**Search over share of Se replaced by S for a target volume per atom in PbSe2 (I4/mcm)**

At which share of Se replaced by S does the volume per atom of PbSe2 (I4/mcm) come to 26.645 Å³, within 0.200 Å³? This is determined by calculations with PET-MAD-S 1.6 in UPET 0.3.1. Only 0, 25, 50, 75 and 100 % are available as settings for the runs.

At 0 %, the first calculation yields 27.409 Å³.

Setting 25 % was chosen next. The first run, at the end of the available range, had given a value above the target, which leaves only settings on one side. The run with 25 % gives 26.568 Å³. This agrees with the target within tolerance, which ends the search.